### Strain along [0001] under uniaxial stress as a control on the volume per atom of RbLi4La (P6/mmm)

Using PBEsol in GPAW, we look for the strain along [0001] under uniaxial stress that brings the volume per atom of RbLi4La (P6/mmm) to 34.641 Å³, allowing a tolerance of 0.030 Å³. It should be kept in mind that the calculations were restricted to -3, -2, -1 and 0 %.

We begin at 0 %, where the calculation yields 35.094 Å³. The current value is too high, and the physics offers a clear guide here: stretching a crystal usually gives it more volume. Following this, the search turns to −1 %, where the value is 34.870 Å³. A linear estimate from the last two results places the target near −2.0 %. We therefore run at −2 %, the closest available setting, and obtain 34.647 Å³. This meets the target of 34.641 Å³ within the tolerance, which concludes the search after three runs.